Finding the biaxial strain in the (0001) plane that gives Al5GaP6 (P31m) a chosen strain normal to the plane

Here we look for the biaxial strain in the (0001) plane at which the strain normal to the plane of Al5GaP6 (P31m) equals -0.41 %, within 0.07 %, based on PBE calculations in the unnamed plane-wave code. Runs are available only at the following settings: -1.6, -0.8, +0.8 and +1.6 %.

The first run, at -0.8 %, gives 0.38 %. The value so far is too high. Since a crystal that is stretched in a plane usually gets thinner across it, the next setting to try is +1.6 %, and it gives -0.72 %. A linear estimate from the last two runs points to about +0.92 %. The run is made at +0.8 %, the nearest available setting, and yields -0.36 %. That is within the tolerance, so the search ends here.

For reference, here are all the runs described above, in the order they were carried out.

| strain (%) | normal strain (%) |
|---|---|
| -0.8 | 0.38 |
| 1.6 | -0.72 |
| 0.8 | -0.36 |